Which of 10 crystals of four elements has a minimum direct gap of 2.9 eV, to within 0.1 eV, is determined by calculating one candidate after another with revPBE in GPAW. Values of mean nearest-neighbour distance from earlier calculations are given below for all candidates.

| candidate | mean nearest-neighbour distance (Å) |
|---|---|
| YAlGaN3 (Imm2) | 2.121 |
| YSc2InN4 (P4mm) | 2.253 |
| ScAlAsP (Pmm2) | 2.490 |
| AlGa3Sb2P2 (Amm2) | 2.515 |
| ScAlGaN3 (I4mm) | 2.065 |
| K2NaYF6 (Fm-3m) | 2.402 |
| CaBe2CS (P3m1) | 2.048 |
| AlInAsP (R3m) | 2.467 |
| Li2TaPO6 (R3) | 1.824 |
| ScAl2GaN4 (P3m1) | 1.953 |

Candidates were chosen with reference to earlier results for crystals of four elements, which show that a larger mean nearest-neighbour distance mostly goes with a smaller minimum direct gap. For YSc2InN4, the first candidate, the minimum direct gap is calculated to be 0.5 eV. This result is too low, so a crystal with a smaller mean nearest-neighbour distance is taken next: ScAl2GaN4, with a mean nearest-neighbour distance of 1.953 Å. It gives 2.9 eV. This crystal is thus the one sought, and no further candidates were calculated. In total, two runs were made.